The task: find one of 12 crystals that contain sodium whose density is 1.61 g/cm³, within 0.20 g/cm³. We calculate candidates one by one with PBEsol in VASP. For all candidates the mean atomic mass is known in advance. Here it is:

| candidate | structure | mean atomic mass (u) |
|---|---|---|
| Na7Pt4Sb | R3 | 88.58 |
| NaLiAg6I8 | F-43m | 105.77 |
| NaCu7O4 | C2/m | 44.32 |
| NaS | zinc blende | 27.52 |
| Na4Br2O | I4/mmm | 38.25 |
| Na2LiY3S6 | C2/m | 42.67 |
| Na2PdI6 | Fm-3m | 101.53 |
| NaGe3 | Cu3Au type | 60.22 |
| KNa3H4 | Pm-3m | 14.01 |
| NaLaHf2O6 | P4/mmm | 61.49 |
| BaNa2SiSe4 | I-42m | 65.91 |
| NaPb | P4/mmm | 115.09 |

We draw on earlier results for crystals that contain sodium. In these, a higher mean atomic mass mostly means a higher density. That steers the choice.

NaLaHf2O6 goes first. It gives 7.61 g/cm³.

This is too high. So we pick a crystal with a lower mean atomic mass: KNa3H4, with 14.01 u. It gives 1.44 g/cm³.

So this crystal is the one we want. The search ends.